At which strain along [100] under uniaxial stress does the uniaxial stress of LaYAl2O6 (I-42m) reach −2.000 GPa, within 0.400 GPa? Calculations with SevenNet-0+D3(BJ) in SevenNet answer this. Only the values -1.6, -0.8, +0.8 and +1.6 % can be sampled in the calculations.

The first run, at −1.6 %, gives −4.311 GPa.

The last value was too low. It is known that more stretching needs more tensile stress. This points to +0.8 % as the next setting. The run gave 2.050 GPa.

A straight line through the last two runs reaches the target at about −0.73 %. The nearest available setting is −0.8 %, which gives −2.105 GPa.

The result is within the tolerance, so the search stops. In total we made three runs.